The question considered here is the pressure at which YB2 (P6/mmm) attains a volume per atom of 11.414 Å³, with a tolerance of 0.040 Å³. Calculations with r2SCAN, carried out in the unnamed plane-wave code, are used to answer it. Calculations are available only at 0, 3, 6 and 12 GPa.

Starting at 0 GPa, the calculation gives 12.145 Å³. Because pressure lowers the volume per atom, a value that is too high points to 3 GPa as the next setting. This run gives 11.936 Å³. A linear estimate from the last two runs places the target at about 10.5 GPa. The run is made at 12 GPa, the nearest available setting, and gives 11.397 Å³. This satisfies the tolerance. The search therefore ends, having required three runs in total.

All runs are listed in the following table in the order of their execution.

| pressure (GPa) | volume per atom (Å³) |
|---|---|
| 0 | 12.145 |
| 3 | 11.936 |
| 12 | 11.397 |